## Worked example: searching crystals that contain sodium for a target maximum zone-centre phonon frequency without LO shift

The task: among 9 crystals that contain sodium, find one with a maximum zone-centre phonon frequency without LO shift of 944.9 cm⁻¹, give or take 20.0 cm⁻¹. Each candidate is calculated separately with PBEsol+D3, using SIESTA.

For each candidate, the volume per atom is known from earlier calculations and is shown in the table.

| candidate | structure | volume per atom (Å³) |
|---|---|---|
| NaClO3 | P2_1/m | 13.1 |
| CsNa2Bi | Heusler | 32.9 |
| Na3LuCdSe4 | P-43m | 27.3 |
| CsNa2P | Heusler | 26.3 |
| CsNaGeBr6 | F-43m | 34.6 |
| CsNa2As | Heusler | 27.9 |
| NaIO4 | I4_1/a | 13.6 |
| NaAgF2 | R-3m | 13.3 |
| Na3CaLuSe4 | P-43m | 28.6 |

For crystals that contain sodium, earlier results show the volume per atom and the maximum zone-centre phonon frequency without LO shift mostly moving in opposite directions, so a larger volume per atom suggests a lower maximum zone-centre phonon frequency without LO shift. That guides our choice.

1. Starting with Na3LuCdSe4, we get 272.4 cm⁻¹.
2. This is too low, so a crystal with a smaller volume per atom is chosen next: NaAgF2, with a volume per atom of 13.3 Å³. It gives 309.7 cm⁻¹.
3. Being below the target, the result points to a smaller volume per atom. For NaClO3 (volume per atom 13.1 Å³), the calculation gave 952.3 cm⁻¹.

So this crystal is the one we were looking for.